## Screening crystals of space group P4/nmm that contain tin for a target formation energy

Aim: among 8 crystals of space group P4/nmm that contain tin, find one with a formation energy of −0.1269 eV/atom, within 0.0300 eV/atom. Candidates are calculated one by one with SevenNet-0 in SevenNet.

The table lists the mean nearest-neighbour distance of each candidate, as known from earlier calculations.

```
candidate   mean nearest-neighbour distance (Å)
BaSrHfSnO6                               2.2476
CaTi2Sn2                                 2.9278
YPt2SnP                                  2.6562
MgPd2Sn2                                 2.7550
CaCu2Sn2                                 2.7498
LiPd2Sn2                                 2.7619
TiMnCo4Sn2                               2.6022
InAuSn                                   2.9187
```

Earlier results for crystals of space group P4/nmm that contain tin show that a larger mean nearest-neighbour distance mostly goes with a higher formation energy, which guides the choice.

The first candidate, LiPd2Sn2, gives −0.4058 eV/atom. The result is too low. Next comes InAuSn, whose mean nearest-neighbour distance is larger (2.9187 Å). It gives −0.2153 eV/atom. To go up, the next choice is CaTi2Sn2, whose mean nearest-neighbour distance of 2.9278 Å is larger. It gives −0.1370 eV/atom. This is the crystal that was wanted, and the search ends.